At what biaxial strain in the (0001) plane does the volume per atom of Ga3InN4 (P3m1) reach 12.70 Å³, within 0.01 Å³? Calculations with PBE in Quantum ESPRESSO answer this question. Runs are possible at -0.5, 0, +0.5 and +1 % and at no other setting.

We begin at 0 %. The result is 12.80 Å³. The value so far is too high. It is known that stretching a crystal usually gives it more volume. The next setting is therefore -0.5 %, on the side this points to. It gives 12.71 Å³. This meets the target of 12.70 Å³ within the tolerance. The search stops after two runs.